Which biaxial strain in the (0001) plane gives Zr2SN2 (P-3m1) the phonon-limited hole mobility at 300 K normal to the strained plane I want

I wanted the biaxial strain in the (0001) plane at which Zr2SN2 (P-3m1) has a phonon-limited hole mobility at 300 K normal to the strained plane of 214.32 cm²/(V s), to within 2.00 cm²/(V s). To find it, I ran PBEsol in Quantum ESPRESSO. The mobility also draws on other calculations: HSE06 bands from VASP, and GGA electron–phonon couplings from Quantum ESPRESSO. Runs are possible at -1, 0, +1 and +2 % and at no other settings.

First run: 0 %, result 233.05 cm²/(V s).

Too high so far. With only one point the direction is unclear, so the second run is at +2 %, giving 204.30 cm²/(V s).

A straight line through the last two runs reaches the target at about +1.3 %. The nearest setting available is +1 %, which gives 215.20 cm²/(V s).

This meets the target of 214.32 cm²/(V s) within the tolerance, and I stopped after three runs.

I have put every run from the steps above into the following table, in the order they were made.

```
strain (%),phonon-limited hole mobility at 300 K normal to the strained plane (cm²/(V s))
0,233.05
2,204.30
1,215.20
```